Finding the biaxial strain in the (0001) plane that gives Gd2O3 (P-3m1) a set density

We want the biaxial strain in the (0001) plane at which the density of Gd2O3 (P-3m1) reaches 8.179 g/cm³, within 0.010 g/cm³. PET-OMat-S calculations in UPET answer this. Only a fixed set of settings is available: -1, 0, +1 and +2 %.

We start at 0 %. The result is 8.319 g/cm³. Here stretching a crystal usually lowers its density. Our result is too high, so +2 % is the sensible next step. It yields 8.176 g/cm³. That is close enough to 8.179 g/cm³, and we stop here after two runs. To hit 8.179 g/cm³ exactly, the setting would be about +1.96 %, by interpolation between the runs.